Searching crystals of three elements for a target band gap

Using ABINIT with LDA, we calculate the band gap of 15 crystals of three elements one at a time, until one reaches 3.471 eV within 0.100 eV.

For guidance, the known mean atomic mass of every candidate is listed here.

| candidate | mean atomic mass (u) |
|---|---|
| CaSiO3 (cubic perovskite) | 23.2 |
| BaIr2P2 (I4/mmm) | 116.7 |
| Hf3SiO8 (Immm) | 57.6 |
| Y3ZnTl2 (P-3m1) | 123.5 |
| GaAlN2 (Pm) | 31.2 |
| GaIn3As4 (P-4m2) | 89.2 |
| ZnCdSe2 (R3m) | 83.9 |
| Zr3TiO8 (I-42m) | 37.5 |
| SrHfSe3 (cubic perovskite) | 100.6 |
| Sc2InN3 (P3m1) | 41.1 |
| NaLiO (P6_3/mmc) | 15.3 |
| InPt5P (P4/mmm) | 160.2 |
| InIrBi (half-Heusler) | 172.0 |
| ScGa5N6 (P3m1) | 39.8 |
| TaRuAs (half-Heusler) | 119.0 |

Earlier results for crystals of three elements show that those with a higher mean atomic mass mostly have a smaller band gap. This guides the choice of candidates. For Sc2InN3, the first candidate, the result is 1.848 eV. With the result too low, we turn to NaLiO, which has a lower mean atomic mass (15.3 u). Result: 3.397 eV. This crystal is the one sought, so the search ends after two runs.